We looked for the biaxial strain in the (0001) plane at which the minimum direct gap of ZrSiC2 (R3m) comes to 1.03 eV, allowing a tolerance of 0.01 eV. Each run used PBE+SOC in SIESTA 5.4.2. Be aware that the structures were not relaxed with the same method. The relaxation was done earlier with PBEsol. Calculations are available only at the following settings: 0, +1.2, +2.4 and +3.6 %.

The search begins at +3.6 %, which gives 1.14 eV.

The first run sat at one end of the available settings and its value came out too high. That leaves only the settings on one side, so the next run uses +1.2 %, which gives 1.03 eV. That meets the target within the tolerance, which ends the search after two runs.